**Search among crystals of space group I4/mcm that contain oxygen for a given maximum zone-centre phonon frequency without LO shift**

Target: maximum zone-centre phonon frequency without LO shift of 378 cm⁻¹, within 9 cm⁻¹, among 13 crystals of space group I4/mcm that contain oxygen. Method PBE, program unnamed, one candidate per run. For reference, the mean nearest-neighbour distance of each candidate, known from previous calculations, is tabulated here.

```
candidate  mean nearest-neighbour distance (Å)
YScO3                                   2.1108
LaLuO3                                  2.2375
SrSnO3                                  2.1857
SrTiO3                                  2.1107
ScAlO3                                  1.9235
YAlO3                                   1.9791
SrHfO3                                  2.1989
AlInO3                                  1.9561
LuScO3                                  2.0987
ScBiO3                                  2.1547
SrRuO3                                  2.1130
LaScO3                                  2.1595
KBa4P3O                                 2.6767
```

Among crystals of space group I4/mcm that contain oxygen, earlier results indicate that a larger mean nearest-neighbour distance mostly goes with a lower maximum zone-centre phonon frequency without LO shift. The choice of candidates was guided by this. Starting with YScO3, a maximum zone-centre phonon frequency without LO shift of 792 cm⁻¹ is obtained. This is too high, so a crystal with a larger mean nearest-neighbour distance is taken next: KBa4P3O, with 2.6767 Å. It gives 375 cm⁻¹. This result meets the target of 378 cm⁻¹, so the crystal sought has been found, after two runs.